## Share of Zn replaced by Cd needed for a chosen band gap in ZnS (zinc blende)

Goal: find the share of Zn replaced by Cd that gives ZnS (zinc blende) a band gap of 2.6 eV, to within 0.1 eV. Each run is an HSE06@PBE calculation in GPAW 26.7.0. Geometries were taken from an earlier relaxation with LDA. The available settings are 0, 25, 50, 75 and 100 %. No other settings can be run.

At 0 %, the first run gives 3.6 eV. The first run used an end setting and gave a value that was too high. Only settings on one side remain. The next is 25 %, which gives 3.1 eV.

A straight line through the last two runs reaches the target near 50 %. The closest available setting is 50 %, which gives 2.6 eV. The result meets the tolerance. We stop here.